## Which biaxial strain in its plane gives ZrTiSn2S8 (single layer) the ionisation energy we want?

For ZrTiSn2S8 (single layer), the aim is an ionisation energy of 6.942 eV, within 0.008 eV. The question is what biaxial strain in its plane gets there, and PBE calculations in CP2K answer it. The calculations can only be run at a fixed set of settings: 0, +0.75, +1.5 and +3 %.

A first calculation is made at 0 %. It returns 6.870 eV. A shortfall at the very edge of the range tells us where not to look. The search therefore continues on the one remaining side with +0.75 %, which returns 6.918 eV. The last step went the right way but not far enough, so the next run goes further, to +1.5 %. It gives 6.957 eV. Neither +0.75 % nor +1.5 % lands within the tolerance, although these neighbouring settings give results on either side of 6.942 eV. The nearer one is +1.5 %, with 6.957 eV. Interpolating in a straight line, the target would be reached at about +1.21 %.